We are looking for a crystal among 10 crystals that contain scandium whose formation energy is -1.71 eV/atom, to within 0.07 eV/atom. Each candidate is calculated with PBEsol in GPAW 26.7.0, one after the other. The following table lists the mean atomic mass of each candidate, known before the search.

```
candidate        structure  mean atomic mass (u)
Sc2Nb2Al3GaSb4          Cm                 76.12
CaScPbBiO6           F-43m                 59.72
Rb2ScTlCl6           Fm-3m                 63.30
MgScAg2            Heusler                 71.25
Sc4AlN5               I4/m                 27.68
LaSc3           Cu3Au type                 68.44
ScInSiGeO7              P1                 33.86
Y2Sc3AlN6             C2/m                 35.31
Y6ScAlN8              C2/m                 44.84
BaScGa8               C2/m                 74.01
```

We let earlier results guide the search. For crystals that contain scandium, those with a higher mean atomic mass have mostly shown a higher formation energy.

The search begins with ScInSiGeO7, with a formation energy of -2.43 eV/atom.

Too low. We therefore moved to a higher mean atomic mass and took Y6ScAlN8, with 44.84 u. It yields -1.72 eV/atom.

That matches the target of -1.71 eV/atom within the tolerance, and the search ends after two runs.